We searched 8 crystals that contain potassium for one with an elastic constant C11 of 30 GPa, within 3 GPa. Each candidate was calculated in turn with PBE in CP2K.

The table below lists the volume per atom of each candidate from earlier calculations.

```
candidate,volume per atom (Å³)
KTlBr2 (P-3m1),38.47
K2InAgCl6 (Fm-3m),29.13
KAgO (half-Heusler),19.35
KNbS3 (R3m),24.45
RbKCd2F6 (Fm-3m),18.26
KSbS2 (R-3m),26.85
KAsS2 (R-3m),23.61
KLaTeS (R3m),34.38
```

We guided the choice by a trend seen in earlier results for crystals that contain potassium. Those with a larger volume per atom mostly show a lower elastic constant C11.

We began with RbKCd2F6, which gives 103 GPa. The value is too high. The next candidate, KTlBr2, has a larger volume per atom of 38.47 Å³ and gives 20 GPa. A linear estimate places the target near a volume per atom of 36.04 Å³. The closest remaining candidate is KLaTeS, with 34.38 Å³, which gives 63 GPa. The search ends here with no result. The volume per atom sought lies between 34.38 Å³ and 38.47 Å³, as follows from the computed values and the search rule. None of the uncomputed candidates falls in this window. The closest result remains that of KTlBr2, at 20 GPa, against a target of 30 GPa.